Calculations with PBE in ABINIT 10.8.3 are used to find at which biaxial strain in the (110) plane the minimum optical phonon frequency of Si (diamond) equals 508 cm⁻¹, within 1 cm⁻¹. Calculations are available only at -1.6, -0.8, +0.8 and +1.6 %.

A first run at −1.6 % yields 511 cm⁻¹. The search began at the end of the range of settings, where the result came out too high. This leaves settings on one side only. With +0.8 % the calculation gives 495 cm⁻¹. A straight line through the last two runs reaches the target at about −1.15 %. The nearest available setting is −0.8 %, which gives 507 cm⁻¹. That is close enough to the target of 508 cm⁻¹, and the search stops here.